At which shear strain between [110] and [001] does the mean nearest-neighbour distance of LaB6 (Pm-3m) come to 1.855 Å, within 0.001 Å? The question is addressed by calculations with PBE, carried out in GPAW 26.7.0. Calculations are available only at 0, +1.5, +3 and +4.5 %, so the question can be answered only for these settings.

Starting at 0 %, the calculation returns 1.858 Å. Because the opening run at the extreme end of the range already produced a value above the target, the search could move in one direction only. At +3 % the result was 1.852 Å. From a straight line through the latest two points, the target is expected at about +1.5 %. The next run therefore uses +1.5 %, the closest available setting, and yields 1.855 Å. With this value inside the tolerance, no further runs are needed.